To find the biaxial strain in the (001) plane that brings the mean nearest-neighbour distance of CoNi2Pt3 (C2/m) to 2.585 Å within 0.003 Å, runs with PBEsol in VASP are made at several settings. Runs could be performed at -1.5, -0.75, 0, +0.75 and +1.5 % and at no other settings.

To begin with, a run at 0 % gives 2.598 Å. Here the value was too high, and stretching a crystal usually moves its atoms apart. The next setting chosen on that basis was -0.75 %, giving 2.583 Å. That result is within the tolerance, and no further runs were needed.